To find the share of Si replaced by Ge that brings the density of NiSi2 (fluorite) to 6.83 g/cm³ (within 0.10 g/cm³), I ran a series of r2SCAN calculations with VASP. You can't pick an arbitrary value here. Runs are possible only at 0, 37.5, 50, 75 and 100 %.

The first run, at 100 %, gives 7.38 g/cm³.

Too high on the first try, and that try was already at one end of the range. So the remaining candidates all lie on one side, and the next run uses 75 %, giving 6.84 g/cm³.

The result is within the tolerance around the target, which ends the search after two runs.